### The share of S replaced by Se required for a target lattice parameter c of ZrS2 (CdI2 type)

Calculations with rVV10 in VASP are used to find the share of S replaced by Se that brings the lattice parameter c of ZrS2 (CdI2 type) to 6.04 Å, within 0.02 Å. Calculations are available only at the following settings: 0, 16.7, 50, 83.3 and 100 %.

The first run, at 16.7 %, gives 5.91 Å. The value is too low. With only one run the direction is unknown, so a second run follows at 83.3 %, giving 6.15 Å. Drawing a straight line through the last two results puts the target near 53 %. At 50 %, the nearest setting, the value is 6.05 Å. This is within the tolerance, which ends the search after three runs.